This section searches for the biaxial strain in the (0001) plane that brings the mean nearest-neighbour distance of AlBN2 (P3m1) to 1.621 Å, within 0.001 Å. All runs use LDA in SIESTA 5.4.2. We can only run the calculations at -3.6, -2.4, -1.2 and 0 %.

We start at 0 % and obtain 1.634 Å. The current value is too high, and stretching a crystal usually moves its atoms apart. The next setting is therefore -1.2 %. It returns 1.627 Å. Drawing a straight line through the last two results, we place the target at about -2.2 %. At -2.4 %, the nearest setting we can use, the result is 1.620 Å. This meets the target of 1.621 Å within the tolerance, and the search finishes after three runs.